The question is which of these 14 crystals that contain strontium has a formation energy of -1.74 eV/atom, within 0.10 eV/atom. The formation energy is calculated with MACE-MPA-0 in MACE 0.3.16, one candidate at a time.

The table lists the mean nearest-neighbour distance for each candidate, as obtained in earlier calculations.

\begin{tabular}{lr}
\hline
candidate & mean nearest-neighbour distance (Å) \\
\hline
SrEuAl6Ru4 (P6/mmm) & 2.6587 \\
BaSrCuTeO2 (P4/mmm) & 2.5045 \\
Ba3SrCl4O2 (Cm) & 2.7082 \\
SrCaZrTiO6 (P4\_2/m) & 2.1057 \\
SrLaSn8 (Amm2) & 3.1905 \\
SrTa2PbO6 (P4/mmm) & 2.1947 \\
Sr5Si3 (I4/mcm) & 3.0842 \\
SrAg4CS (P-6m2) & 2.4127 \\
SrPdPt4 (P-6m2) & 2.7870 \\
Sr4MgTi3O10 (Cm) & 2.1039 \\
SrGaIn (Pnma) & 3.0049 \\
Sr2ScRuO6 (Fm-3m) & 2.1528 \\
BaSrHfSnO6 (P4mm) & 2.2314 \\
Ba2SrCaNb2O9 (P-3m1) & 2.1813 \\
\hline
\end{tabular}

For crystals that contain strontium, earlier results link a larger mean nearest-neighbour distance to a higher formation energy in most cases. This is used to pick the next candidate.

The search begins with SrCaZrTiO6, which gives -3.31 eV/atom.

To bring the value up, the next candidate has a larger mean nearest-neighbour distance: BaSrCuTeO2 (2.5045 Å). The result is -1.80 eV/atom.

That matches the target within the tolerance, so the search stops with this crystal.